The task is to find which of 12 crystals of two elements comes to an effective hole mass of 0.71 mₑ, allowing 0.04 mₑ. The candidates are calculated with rSCAN in GPAW, one at a time. For the relaxation of the crystal structures, PBEsol was used, a different method from the one behind these values.

The table below lists the band gap of each candidate, taken from earlier calculations.

| candidate | band gap (eV) |
|---|---|
| CaS (rock salt) | 2.7 |
| HfO2 (Pca2_1) | 4.9 |
| Lu2O3 (R-3c) | 4.6 |
| NaH (rock salt) | 4.3 |
| NaCl (rock salt) | 5.9 |
| In2S3 (R-3c) | 1.1 |
| Al2S3 (R-3c) | 2.9 |
| CaSe (rock salt) | 2.4 |
| Ga2S3 (R-3c) | 1.1 |
| Al2O3 (R-3c) | 7.0 |
| Ga2O3 (R-3c) | 3.4 |
| CdSe (zinc blende) | 1.0 |

The choice of candidates was guided by a trend seen in earlier results for crystals of two elements: those with a larger band gap mostly have a larger effective hole mass.

The search starts with Ga2O3, which gives 1.37 mₑ.

The value is too high. The next choice is therefore CdSe, which has a smaller band gap of 1.0 eV, and its result is 0.23 mₑ.

A linear estimate points to a band gap of about 2.0 eV. Among the remaining crystals, CaSe is closest (2.4 eV). For it, 0.42 mₑ is found.

The result lies below the target, so Al2S3 is tried next, as its band gap is larger (2.9 eV). It gives 0.71 mₑ.

Al2S3 reaches the target, with a value of 0.71 mₑ. In total, four runs were needed.